In this exercise we look for the pressure at which HfPtTe2Se2 (P2/m) has a lattice parameter a of 6.391 Å, within 0.010 Å. The calculations are done with r2SCAN in VASP. We are restricted to the settings 0, 1.5, 3 and 6 GPa, and no other runs can be performed.

At 0 GPa, the starting point, the result is 6.447 Å. So far the value is too high. Since pressure usually shortens the lattice parameters, the next setting should lie on the side that corrects this, and we therefore try 3 GPa, which gives 6.333 Å. Drawing a straight line through the last two results, we expect the target near 1.5 GPa. We therefore run at 1.5 GPa, the closest setting available, and obtain 6.388 Å. The result lies within the tolerance, and the search for 6.391 Å is complete after three runs.